Which of these 12 crystals that contain fluorine has a band gap of 3.760 eV, within 0.300 eV? To find out, we calculate the band gap candidate by candidate, with rSCAN in GPAW.

The following table shows the mean atomic mass for all candidates, taken as known.

| candidate | structure | mean atomic mass (u) |
|---|---|---|
| LiF | wurtzite | 13.0 |
| MgCdNF | P3m1 | 42.4 |
| AlPbS2F | P4/mmm | 63.5 |
| KZnF3 | cubic perovskite | 32.3 |
| RbF | rock salt | 52.2 |
| Cs2IF | P4/mbm | 102.9 |
| CaF2 | fluorite | 26.0 |
| RbMgF3 | cubic perovskite | 33.4 |
| SrF2 | fluorite | 41.9 |
| LuF3 | ReO3 type | 58.0 |
| TiSnF6 | Fm-3m | 35.1 |
| CsF | rock salt | 76.0 |

Among crystals that contain fluorine, a higher mean atomic mass has mostly gone together with a smaller band gap in earlier results. This helps us decide which candidate to try next. We start the search with SrF2 and obtain 7.584 eV. That lies above the target, so we look for a higher mean atomic mass. The choice is CsF, whose mean atomic mass is 76.0 u, and the result is 6.086 eV. Since the value is too high, the next candidate should have a higher mean atomic mass. We take Cs2IF, with 102.9 u, which gives 3.692 eV. This is close enough to the target, so we have found the crystal in question.